The task is to find the biaxial strain in the (001) plane at which the density of Al2Ga2Sb3P (Pm) reaches 4.480 g/cm³, to within 0.007 g/cm³. Calculations with PBE+D3 in CP2K are used to answer it. Only the settings 0, +0.75, +1.5 and +2.25 % are available for calculation.

A first calculation at +1.5 % yields 4.392 g/cm³. It is known that stretching a crystal usually lowers its density. As the present value is too low, the next run uses +0.75 %, which returns 4.438 g/cm³. Drawing a straight line through the two most recent results puts the target near +0.07 %. At 0 %, the closest available setting, the result is 4.485 g/cm³. The result is within tolerance of the target of 4.480 g/cm³, and the search closes here.